**Finding the biaxial strain in the (001) plane that gives TiFe2Sn (Heusler) the wanted strain normal to the plane**

At which biaxial strain in the (001) plane does the strain normal to the plane of TiFe2Sn (Heusler) come to 0.562 %, within 0.060 %? Calculations with LAK in VASP answer this. Runs can only be set up at the following settings: -1, -0.5, +0.5 and +1 %.

At +1 %, the first run gives -0.538 %. So far the result is too low, and it is known that a crystal that is stretched in a plane usually gets thinner across it. The search therefore continues with -0.5 % and obtains 0.282 %. Taking a straight line through the last two points, the target falls at about -1.01 %. Running at the nearest setting, -1 %, gives 0.575 %. This result lies within the tolerance, and the search ends here.

For reference, here are the runs just described, listed in the order in which they were done.

| strain (%) | normal strain (%) |
|---|---|
| 1 | -0.538 |
| -0.5 | 0.282 |
| -1 | 0.575 |